At which pressure does the lattice parameter c of Al2AsP (P3m1) reach 12.918 Å, within 0.005 Å? Calculations with PBE in VASP answer this. The available settings are limited to 0, 0.5, 1, 1.5 and 2 GPa.

The search starts at 0 GPa, with a result of 13.024 Å. The value so far is too high. Since pressure usually shortens the lattice parameters, the next run uses 0.5 GPa, which gives 12.996 Å. A linear estimate through the last two results gives about 1.89 GPa. Nearest available is 2 GPa: 12.917 Å. That is close enough to the target, so the search stops here.

The runs, in the order in which they were carried out, are as follows.

```
pressure (GPa)   c (Å)
0               13.024
0.5             12.996
2               12.917
```